At which thickness of a film with (100) faces does the surface energy of Hf4TiC5 (C2/m) come to 4.227 J/m², to within 0.002 J/m²? Calculations with PET-MAD-S 1.6 in UPET 0.3.1 are used to answer this. Calculations are available only at the following settings: 4.6, 9.3, 13.9 and 18.6 Å.

A first calculation at 18.6 Å returns 4.221 J/m². At the extreme setting used first, the value was too low. This leaves only the settings on one side to be tried. The run at 13.9 Å gives 4.227 J/m². The result is within the tolerance, so no further run is needed. In total, two runs were made.